Search over biaxial strain in the (0001) plane for CuS (P6_3mc): the in-plane stress should come to 1.233 GPa within 0.060 GPa. Calculations: HSE06, the unnamed code. The available settings are -2.4, -1.2, +1.2 and +2.4 %, and no runs can be made at other values.

Initial setting -2.4 % gives -1.756 GPa. So far the result is too low. Because more stretching needs more tensile stress, the search moves to -1.2 %. The result there is -0.902 GPa. Still short of the target. Going further, to +2.4 %, gives 1.204 GPa. This is within the tolerance, so the search ends.

Each run from the text above is listed below in the sequence in which it was done.

| strain (%) | in-plane stress (GPa) |
|---|---|
| -2.4 | -1.756 |
| -1.2 | -0.902 |
| 2.4 | 1.204 |